This section follows a search for the share of Se replaced by Te that gives WSe2 (P6_3/mmc) a maximum zone-centre vibration frequency of 259.5 cm⁻¹, within 3.0 cm⁻¹, the maximum zone-centre vibration frequency being calculated with rVV10 in the unnamed code. It should be kept in mind that the available settings are restricted to 0, 12.5, 62.5, 75 and 100 %, and no calculation can be performed between or beyond them.

At 0 %, the starting point, the result is 290.1 cm⁻¹. The search began at an end of the available settings, where the result proved too high. With every remaining option on the opposite side, the natural next step was 12.5 %, and it produced 286.0 cm⁻¹. The last two runs, joined by a straight line, suggest that the target is reached at about 93 %. We therefore take 100 %, the nearest setting, and obtain 230.6 cm⁻¹. On a linear estimate based on the last two runs the target lies at roughly 54 %. Of the settings available, 62.5 % comes closest, and there the result is 261.5 cm⁻¹. This meets the target 259.5 cm⁻¹ within the tolerance, which concludes the search after four runs.